In this protocol the biaxial strain in the (001) plane is varied until the minimum direct gap of Si2N2O (Cmc2_1), calculated with r2SCAN in GPAW, matches 6.039 eV within 0.060 eV. The crystal structures were taken from an earlier relaxation with PBEsol. Runs are available at -4.5, -3, -1.5 and 0 % and at no other setting.

At 0 %, the starting point of the search, the result is 5.607 eV. With the first run placed at the outermost setting and its result below the target, every remaining candidate lies on one side. The next step is -1.5 %, and it gives 5.864 eV. The linear estimate from the last two runs places the target at roughly -2.5 %, so the next run is made at -3 %, the nearest setting available. It gives 6.150 eV. No available setting meets the tolerance. The target of 6.039 eV lies between the results for the neighbouring settings -3 % and -1.5 %, but neither comes close enough. The closer of the two is -3 %, with 6.150 eV, and a straight line between the two results reaches the target at about -2.4 %.